### Finding the pressure that gives SiGe2Sn (P3m1) the density we want

The question here is simple: which pressure gives SiGe2Sn (P3m1) a density of 5.2 g/cm³, to within 0.1 g/cm³? We answer it step by step with GFN1-xTB calculations in tblite 0.8.0. Each calculation has to use one of the settings listed here: 0, 1.5, 3 and 6 GPa.

We begin at 0 GPa, which gives 4.8 g/cm³. With the value currently too low, we can use the fact that pressure raises the density. This points us to 3 GPa, which gives 5.0 g/cm³. A straight line through the last two runs reaches the target at about 6.0 GPa. The nearest setting available is 6 GPa, which gives 5.2 g/cm³. This is near enough to 5.2 g/cm³, so we stop after three runs.